The question was which share of Co replaced by Ir brings the volume per atom of GaCo (CsCl type) to 11.5 Å³, give or take 0.1 Å³. I answered it with r2SCAN runs in VASP 6.6.1. We can only run it at 0, 25, 50, 75 and 100 %.

I started at 75 %. That gave 13.5 Å³. That is too high. One run doesn't tell which way to go, so I ran a second one at 100 %. It gave 13.9 Å³. The result moved the wrong way. So the next run was at 25 %, on the other side. It gave 12.4 Å³. Still short of the target, though the direction was right. I tried 0 % next. The result was 11.5 Å³. This lies within the tolerance of the target. The search took four runs.